### How I found the biaxial strain in the (010) plane for a chosen volume per atom in GeSn3O8 (C2/m)

At what biaxial strain in the (010) plane does GeSn3O8 (C2/m) reach a volume per atom of 11.69 Å³, within 0.04 Å³? I worked it out with PBEsol calculations in VASP. For this I'm restricted to runs at 0, +1.5, +3 and +4.5 %.

At 0 % the first calculation gives 11.48 Å³.

The current value is too low. I went to +1.5 % because stretching a crystal usually gives it more volume, and that run returned 11.71 Å³.

That falls inside the tolerance, and the search took two runs in total.